# Selection of a crystal with a chosen electron affinity from films that contain oxygen

Among 9 films that contain oxygen, one is sought whose electron affinity equals 4.768 eV to within 0.100 eV. Candidates are calculated one by one with r2SCAN+rVV10 in the unnamed plane-wave code. Prior to the calculations, each structure was relaxed using r2SCAN. The table lists the band gap of each candidate, taken from earlier calculations.

```
candidate	crystal structure	film	band gap (eV)
TaVO5(010)	P2_1/m	5.6 Å	2.44
TaCrO4(110)	I4_1md	4.6 Å	1.80
PbSO3(010)	P2_1/m	10.6 Å	3.45
CrIn2TeO8(010)	Cmmm	3.4 Å	0.25
AlGaO3(010)	Cc	5.6 Å	3.71
CdHClO(11-20)	P6_3mc	9.1 Å	3.47
Ba2FeBiO6(110)	Fm-3m	5.8 Å	1.20
NbVO4(110)	I4_1md	7.0 Å	0.47
NbNiO4(001)	P2/c	9.9 Å	0.58
```

Among films that contain oxygen, a larger band gap has mostly gone with a smaller electron affinity in earlier results. The choice of candidates follows this. Starting with CrIn2TeO8(010), the result is 6.117 eV. The result exceeds the target. The next candidate should have a larger band gap, and TaCrO4(110), at 1.80 eV, is chosen. It yields 4.752 eV. The search is complete. This crystal is the one that was looked for.